Which of 10 films with (11-20) faces has an electron affinity of 4.50 eV, to within 0.08 eV? We calculate the electron affinity for one candidate at a time, using WC in GPAW 26.7.0. A separate method, PBEsol, was used to relax the crystal structures before these calculations were run.

Earlier calculations give the band gap for every candidate, as shown here.

| candidate | crystal structure | film | band gap (eV) |
|---|---|---|---|
| AlBN2(11-20) | P3m1 | 7.1 Å | 2.507 |
| GaInSb2(11-20) | P3m1 | 6.7 Å | 0.503 |
| AlGaPN(11-20) | P3m1 | 5.3 Å | 1.026 |
| SrCd2Sb2(11-20) | – | 9 Å, Sb at the surface | 0.684 |
| BaPbH6(11-20) | R-3m | 3.6 Å | 0.940 |
| InTlS2(11-20) | R-3m | 3.8 Å | 1.620 |
| KBrO3(11-20) | R3m | 11.8 Å | 3.998 |
| Al2SbP(11-20) | R3m | 10.3 Å | 0.370 |
| Ga2AsN(11-20) | – | 7 Å, As at the surface | 0.630 |
| ScAlN2(11-20) | P3m1 | 6.7 Å | 2.300 |

Among films with (11-20) faces, a larger band gap has mostly gone with a smaller electron affinity in earlier results, and this helps us decide what to try next. First, KBrO3(11-20): the calculation gives 2.52 eV. The result is below the target, so the next candidate should have a smaller band gap. We choose AlGaPN(11-20), with 1.026 eV, and get 4.37 eV. If we draw a straight line through the last two results, the target falls at a band gap of roughly 0.817 eV. The closest remaining candidate is BaPbH6(11-20) (0.940 eV), which gives 3.45 eV. The result for BaPbH6(11-20) has moved away from the target, against the rule of thumb, so band gap is not all that counts. We carry on with the search. Since the value is too low, we look for a smaller band gap. Al2SbP(11-20) has 0.370 eV, and its result is 4.49 eV. The result is near enough to 4.50 eV, and this crystal is the one we wanted.